Searching films with (010) faces for a target ionisation energy

We look for an ionisation energy of 5.324 eV, within 0.070 eV, among 10 films with (010) faces. Each candidate is calculated in turn with PBE in VASP 6.6.1. From previous calculations, the band gaps of the candidates are:

| candidate | crystal structure | film | band gap (eV) |
|---|---|---|---|
| AlGaInAs3(010) | Cm | 4.2 Å | 1.72 |
| Zn3CdHg2Se6(010) | Cm | 19.0 Å | 0.63 |
| Zn2Cd3TeSe4(010) | Cm | 8.6 Å | 1.47 |
| TiO2(010) | Pbcn | 8.4 Å | 2.61 |
| SiGeN2O(010) | Cm | 6.0 Å | 1.72 |
| Sn2Pb3S5(010) | C2/m | 4.2 Å | 1.60 |
| AlGa5P6(010) | Cm | 11.7 Å | 1.18 |
| Ga6As5P(010) | Cm | 6.1 Å | 0.39 |
| SnPb2SeS2(010) | Cm | 8.5 Å | 1.10 |
| Sb2Te2Se(010) | Pm | 10.5 Å | 0.32 |

In previous results for films with (010) faces, the ionisation energy is mostly higher when the band gap is larger. That trend guides which candidate to try. We start with TiO2(010). Its ionisation energy comes out as 7.131 eV. Too high, so a smaller band gap is wanted next. SnPb2SeS2(010), with 1.10 eV, gives 4.466 eV. A straight line through the last two results puts the target at a band gap of about 1.59 eV. Of the crystals left, Sn2Pb3S5(010) comes nearest, at 1.60 eV, and gives 4.801 eV. The value falls short, so the next choice is AlGaInAs3(010), with a larger band gap of 1.72 eV. It comes out at 5.311 eV. The result is within the tolerance. This is the crystal we were searching for.